The task is to find the biaxial strain in the (0001) plane that gives SiGe3 (P3m1) a mean nearest-neighbour distance of 2.4099 Å within 0.0030 Å. Each run is a PBE calculation in GPAW. We can run the calculations at -4.5, -3, -1.5 and 0 % and at no other setting.

The first run is at -1.5 % and gives 2.4297 Å.

So far the value is too high. The next setting follows from the fact that stretching a crystal usually moves its atoms apart, which points to -3 %. Its result is 2.4085 Å. With this result inside the tolerance, the search is complete after two runs.